**Finding the biaxial strain in the (0001) plane that gives Ru (hcp) the wanted volume per atom**

We look for the biaxial strain in the (0001) plane at which Ru (hcp) has a volume per atom of 13.018 Å³, within 0.030 Å³, and run PBEsol calculations in Quantum ESPRESSO to find it. We can run the calculations only at -1.6, -0.8, 0, +0.8 and +1.6 %.

Starting at -0.8 %, we obtain 13.152 Å³.

So far the result is too high. We know that stretching a crystal usually gives it more volume, so the next run uses -1.6 % and gives 12.998 Å³. This meets the target of 13.018 Å³ within the tolerance, which ends the search after two runs.